The question considered here is which of 12 films with (100) faces has an ionisation energy of 7.17 eV, within 0.10 eV. The ionisation energy is calculated for one candidate at a time with LDA in SIESTA. These calculations start from structures that had been relaxed with PBE.

For each of the candidates, the band gap is already known from previous calculations and is shown below.

| candidate | crystal structure | film | band gap (eV) |
|---|---|---|---|
| Si3GeC2(100) | C2 | 10.2 Å | 0.197 |
| AlGaO3(100) | C2/m | 5.9 Å | 2.825 |
| ZnCd4Te5(100) | Imm2 | 6.9 Å | 1.571 |
| Mg3PN(100) | Pnma | 8.9 Å | 1.067 |
| Y2ScInN4(100) | I4/mmm | 11.9 Å | 0.254 |
| Al2Ga3Sb2As3(100) | I-4m2 | 8.4 Å | 0.717 |
| Zn4CdSe5(100) | I-4m2 | 8.2 Å | 1.710 |
| Ge3Sn(100) | Pmn2_1 | 4.2 Å, H-capped | 2.513 |
| YClO(100) | P4/nmm | 3.9 Å | 5.025 |
| Al5AsP4(100) | I-4 | 8.8 Å | 0.540 |
| SiGe5(100) | I-4m2 | 4.0 Å, H-capped | 1.800 |
| In2O3(100) | C2/m | 6.4 Å | 0.883 |

For films with (100) faces, previous results indicate that the ionisation energy is mostly higher where the band gap is larger. The choice of the next candidate is based on this trend.

Starting with Al2Ga3Sb2As3(100), one obtains an ionisation energy of 4.88 eV. A larger band gap is called for, as the last value was too low. For AlGaO3(100), with a band gap of 2.825 eV, the calculation gives 7.23 eV. Since this result is within the tolerance, the crystal in question is the one looked for.